### Finding the pressure that gives AlGaBN3 (P3m1) a chosen minimum direct gap

For AlGaBN3 (P3m1), the question is at which pressure the minimum direct gap reaches 3.36 eV, within 0.01 eV. Calculations with PBEsol in GPAW answer it one run at a time. These calculations start from structures that had already been relaxed, using PBE rather than the method applied here. The calculations can only be carried out at a fixed set of settings, namely 0, 1.5, 3, 4.5 and 6 GPa.

The first run, at 0 GPa, gives 3.23 eV. The first run already used a setting at one end of the available range, and its result came out too low. That leaves only settings on one side to try, so the next run uses 3 GPa. It gives 3.32 eV.

If the result changed in a straight line, the target would lie at about 4.3 GPa. The run at 4.5 GPa, the nearest available setting, gives 3.36 eV. The value now falls within the accepted range around the target, so the search is complete after three runs.